## Y2Ge2O7 (Fd-3m): finding the strain along [111] under uniaxial stress that gives the wanted mean nearest-neighbour distance

Here we look for a strain along [111] under uniaxial stress that brings the mean nearest-neighbour distance of Y2Ge2O7 (Fd-3m) to 1.9687 Å. The tolerance is 0.0005 Å. The runs use r2SCAN in VASP 6.6.1. The calculations can be done at -1.2, 0, +1.2 and +2.4 %. No other settings are available.

The first run, at 0 %, gives 1.9766 Å. The last value was too high. Since stretching a crystal usually moves its atoms apart, the right move is toward -1.2 %. The result there is 1.9685 Å. This is close enough to the target of 1.9687 Å, and we stop after two runs.